Locating a wanted band gap among crystals that contain potassium

Among 10 crystals that contain potassium, the aim is to find a crystal with a band gap of 1.491 eV, within 0.060 eV. The calculations use PBEsol in GPAW 26.7.0 with local orbitals and treat one candidate at a time. The crystal structures had been relaxed with r2SCAN before these calculations.

For every candidate, the mean atomic mass is known in advance. The values are as follows.

```
candidate  structure  mean atomic mass (u)
KNaH2SeS          Pm                 29.19
K2PtF4        P4/mmm                 49.90
KAs4IO6       P6/mmm                 46.81
K2GeSnBr6         Pm                 74.90
K2PtCl4       P4/mmm                 59.30
KAs4ClO6      P6/mmm                 39.19
K2GeSnCl6         Pm                 48.22
K2GeSnI6          Pm                103.09
KAs4BrO6      P6/mmm                 42.89
KNaH2S2           Pm                 21.37
```

Since earlier results for crystals that contain potassium show that those with a higher mean atomic mass mostly have a smaller band gap, the mean atomic mass of each candidate offered a guide to where its band gap would lie.

For the first candidate, KNaH2S2, the calculated band gap is 2.852 eV.

This is too high, so a crystal with a higher mean atomic mass is next: K2PtCl4, whose mean atomic mass is 59.30 u. It gives 1.513 eV.

This is the crystal sought, since its result meets the target of 1.491 eV.